CdCl2 (R-3m): determination of the biaxial strain in the (0001) plane that yields a target isotopically pure lattice thermal conductivity at 300 K

It is to be determined at which biaxial strain in the (0001) plane the isotopically pure lattice thermal conductivity at 300 K of CdCl2 (R-3m) reaches 2.1 W/(m K), within 0.1 W/(m K). This is answered by calculations with PBE+D3(BJ) in GPAW. Runs are possible at the following settings only: -1.2, 0, +1.2 and +2.4 %.

Starting at 0 %, the first result is 2.4 W/(m K). The result is too high, and one run does not show which way the setting should be changed. A second run is therefore made at +2.4 %, giving 1.7 W/(m K). A linear estimate places the target at about +1.0 %. Since +1.2 % is the nearest setting available, the next run is made there, with a result of 2.1 W/(m K). This is within the tolerance around the target of 2.1 W/(m K), and the search is ended after three runs.